Using UPET with PET-OMAD-S, several runs were made to find the strain along [0001] under uniaxial stress at which Al4Ni3Pt (R3) has a transverse strain of 0.34 %, allowing a difference of 0.03 %. Calculations can only be carried out at the following settings: -1, -0.5, +0.5 and +1 %.

Starting at +1 %, the calculated value is -0.32 %.

Because a crystal that is stretched in one direction usually shrinks across it, and the value at this point is too low, it makes sense to move to +0.5 %. This run gave -0.16 %.

A linear estimate from the last two runs gives about -1.06 %. The next run is therefore made at -1 %, the nearest available setting, and gives 0.34 %.

Since this lies within the tolerance, no further runs are needed.

For reference, the runs described so far are summarised below in the order in which they were done.

| strain (%) | transverse strain (%) |
|---|---|
| 1 | -0.32 |
| 0.5 | -0.16 |
| -1 | 0.34 |